The task is set for AlAs (zinc blende). At which strain along [001] under uniaxial stress does its transverse strain come to -0.8 %, within 0.1 %? Calculations with PBE+D3(BJ) in CP2K are used to answer this. No settings other than -2.4, -1.2, +1.2 and +2.4 % can be used for the runs.

The search is started at -2.4 %. The result is 0.8 %.

+1.2 % is chosen next. The reason is that the current value is too high and a crystal that is stretched in one direction usually shrinks across it. The run at +1.2 % gives -0.4 %.

A straight line through the last two runs reaches the target at about +2.4 %. The nearest available setting is +2.4 %. It gives -0.8 %.

The result is close enough to -0.8 %, and the search is complete.